SIESTA calculations with PBE guide the search. The target is a density of 9.194 g/cm³ for Ag (fcc), within 0.100 g/cm³. We vary the share of Ag replaced by Sb. Our data set gives results at 0, 25, 50, 75 and 100 % only.

The search starts at 50 %, with a result of 8.218 g/cm³. The value is too low. One run does not show which way to go, so we try 0 %. It gives 9.980 g/cm³. The last two runs give a linear estimate of about 22 %. We choose 25 %, the closest setting, and find 9.229 g/cm³. The search ends here. 25 % gives 9.229 g/cm³, which meets the target of 9.194 g/cm³.